Which of 13 crystals that contain scandium has a basal-plane product of resistivity and mean free path of 12.812 ×10⁻¹⁶ Ω m², within 0.400 ×10⁻¹⁶ Ω m²? The basal-plane product of resistivity and mean free path is calculated for one candidate at a time with r2SCAN in the unnamed code.

The following table gives, for each candidate, the volume per atom as found in earlier calculations.

| candidate | volume per atom (Å³) |
|---|---|
| Sc2N (I4_1/amd) | 15.97 |
| ScTi5 (P-62m) | 18.29 |
| ScHfAl (P4/nmm) | 22.02 |
| ScC2 (P6/mmm) | 8.36 |
| Sc2GaCu (P4/mmm) | 17.91 |
| Sc3AlCu2 (P4/mmm) | 17.78 |
| ScZrN2 (R-3m) | 11.71 |
| ScHfN2 (R-3m) | 11.47 |
| Sc3N2 (R-3m) | 14.25 |
| ScTiN2 (R-3m) | 10.30 |
| Sc2GeTe (R-3m) | 23.39 |
| ScTiSi (P4/nmm) | 18.12 |
| Sc2AsSe (R-3m) | 20.51 |

Within crystals that contain scandium, earlier work shows that a larger basal-plane product of resistivity and mean free path is mostly found together with a larger volume per atom, and candidates are chosen accordingly.

The first candidate is Sc2N, with a basal-plane product of resistivity and mean free path of 19.791 ×10⁻¹⁶ Ω m². The value lies above the target, so Sc3N2, whose volume per atom of 14.25 Å³ is smaller, is calculated next, giving 12.835 ×10⁻¹⁶ Ω m². With the target of 12.812 ×10⁻¹⁶ Ω m² met within the tolerance, the search ends here, after two runs, with this crystal.